**Matching a target shear modulus within crystals that contain lead**

I looked for a crystal among 9 crystals that contain lead whose shear modulus is 24 GPa, allowing 3 GPa either way, using MACE-MPA-0 in MACE 0.3.16 on one candidate at a time. The formation energy of each candidate is known from earlier calculations:

| candidate | structure | formation energy (eV/atom) |
|---|---|---|
| Ba2Sn3PbO9 | P4/mmm | -2.05 |
| BaCaAl4Si2Pb2 | P3m1 | -0.16 |
| Cu4PbP10 | R3m | -0.10 |
| GaPb2 | I4/mmm | 0.05 |
| Li4MgPbO4 | C2/m | -1.79 |
| ZrHfPb2O6 | P4/mmm | -2.62 |
| HfTiPb2O6 | Imm2 | -2.59 |
| Ti2SnPbO6 | Fm-3m | -2.39 |
| PbS | rock salt | -0.54 |

In earlier results for crystals that contain lead, the formation energy and the shear modulus mostly move in opposite directions, with a higher formation energy usually meaning a lower shear modulus. This guides my choice. The first run, on BaCaAl4Si2Pb2, gives 14 GPa. That is too low, so I take a crystal with a lower formation energy: PbS, with -0.54 eV/atom. It gives 25 GPa. That matches the target of 24 GPa, so the search ends here after two runs.